### Matching a required defect formation energy within a set of magnesium vacancies

Among 13 magnesium vacancies, we look for one whose defect formation energy is 8.1 eV, to within 0.3 eV. Each candidate is calculated in turn with SevenNet-0, using SevenNet. Earlier calculations give the outward shift of the neighbours of every candidate. These values are collected in the following table.

| candidate | crystal structure | defect | mean outward shift of neighbours (Å) |
|---|---|---|---|
| MgF2 | P4_2/mnm | Mg vacancy, cell of 23 atoms | 0.163 |
| RbMgF3 | cubic perovskite | Mg vacancy, cell of 39 atoms | 0.180 |
| Mg5Zn2O7 | C2/m | Mg vacancy (site 3 of 3), cell of 41 atoms | 0.165 |
| Mg3Zn5O8 | P3m1 | Mg vacancy (site 2 of 3), cell of 47 atoms | 0.330 |
| Mg2Ge | antifluorite | Mg vacancy, cell of 23 atoms | 0.055 |
| Mg4Te3Se | P3m1 | Mg vacancy (site 3 of 4), −1% biaxial strain in the (0001) plane, cell of 31 atoms | -0.026 |
| Mg3ZnO4 | R-3m | Mg vacancy (site 1 of 2), cell of 31 atoms | 0.123 |
| MgSiO3 | C2/m | Mg vacancy, cell of 29 atoms | 0.015 |
| Mg3Sb2 | P-3m1 | Mg vacancy (7-fold site), cell of 29 atoms | -0.040 |
| Mg2HgTe2Se | I-4m2 | Mg vacancy, +2.4% biaxial strain in the (001) plane, cell of 29 atoms | -0.068 |
| Mg5Hg3 | P6_3/mcm | Mg vacancy (8-fold site), cell of 31 atoms | -0.058 |
| MgIr2O4 | spinel | Mg vacancy, cell of 27 atoms | 0.200 |
| Mg8SiGe3 | Pm-3m | Mg vacancy, cell of 23 atoms | 0.056 |

For magnesium vacancies, previous results indicate that the outward shift of the neighbours and the defect formation energy tend to rise together, those with a larger outward shift of the neighbours mostly having a higher defect formation energy. We use this to pick candidates. The search starts with the Mg vacancy in Mg4Te3Se. Its defect formation energy is 3.1 eV. Since the value is too low, the next candidate is the Mg vacancy in MgF2, with a larger outward shift of the neighbours of 0.163 Å. Its result is 1.8 eV. Contrary to the rule of thumb, the Mg vacancy in MgF2 lies further from the target. Evidently the outward shift of the neighbours is not the whole story, and we continue. Since the value is too low, the next candidate is the Mg vacancy in Mg3Zn5O8, with a larger outward shift of the neighbours of 0.330 Å. Its result is 7.9 eV. Its result lies within the tolerance of the target, so this is the crystal sought, found after three runs.